Which of 10 crystals that contain silicon has a volume per atom of 17.505 Å³, within 0.600 Å³? We calculate the volume per atom for one candidate at a time with rev-vdW-DF2 in Quantum ESPRESSO 7.5.

The mean atomic mass of every candidate is already known and is listed below.

```
candidate    structure  mean atomic mass (u)
SrSi2Pb2         P-3m1                 111.6
BeSiN2           P-6m2                  16.3
InSiTe3          P-31m                 105.1
InAuSi            I4mm                 113.3
Si6GePb2C7        P3m1                  46.2
Si4Ge3Pb2C3       P3m1                  65.1
InCuSi            I4mm                  68.8
HfSiC2           P-6m2                  57.6
PtSiSnC            R3m                  88.5
InAgSi            I4mm                  83.6
```

Earlier results for crystals that contain silicon suggest a rule. Those with a higher mean atomic mass mostly show a larger volume per atom, and this steers the choice.

Starting with InAgSi, we get 19.582 Å³. The result exceeds the target. We pick a crystal with a lower mean atomic mass, InCuSi at 68.8 u, and obtain 17.253 Å³. This crystal meets the target of 17.505 Å³, and the search stops here.